PBEsol calculations in GPAW are used to find the strain along the line at right angles to a shortest lattice vector under uniaxial stress that gives C (single layer) a maximum zone-centre phonon frequency without LO shift of 1522.7 cm⁻¹. A result within 3.0 cm⁻¹ counts as a match. Only 0, +1.2, +2.4 and +4.8 % can be used as settings.

At 0 %, the first result is 1589.7 cm⁻¹. The search began at the end of the range. That first value was too high. So the remaining settings all lie on one side. Next comes +1.2 %, which gives 1575.1 cm⁻¹. The next setting comes from a straight line through the last two runs, which gives about +5.5 %. The nearest available choice is +4.8 %. The run there gives 1521.8 cm⁻¹. This lies close enough to the target of 1522.7 cm⁻¹. The search stops after three runs.